The task is to find the biaxial strain in the (111) plane at which the band gap of Rb3NaMg4F12 (Im-3m) reaches 6.55 eV, within 0.01 eV. This is answered by calculations with PBE in VASP. The settings for which runs can be made are limited to 0, +0.75, +1.5 and +2.25 %. Values between or beyond these cannot be calculated.

The search begins at +1.5 %, where the result is 6.48 eV.

This is below the target. To learn which way to go, a second run is made at +0.75 %, which gives 6.56 eV.

With 6.56 eV at +0.75 %, the target of 6.55 eV is met. In total, two runs were needed.